The aim is to find the biaxial strain in the (11-20) plane at which the density of ZnS (wurtzite) reaches 4.34 g/cm³, to within 0.01 g/cm³. This is answered with PBEsol calculations in VASP 6.6.1. Runs may be carried out at -3, -1.5, 0, +1.5 and +3 %, and at no other settings.

A first calculation at 0 % returns 4.20 g/cm³.

The value so far is too low. Since stretching a crystal usually lowers its density, the next setting lies on the side this indicates, and −1.5 % gives 4.27 g/cm³.

A straight line through the last two runs reaches the target at about −3.0 %. The nearest available setting is −3 %, which gives 4.34 g/cm³.

This is within tolerance of the target, so the search ends here.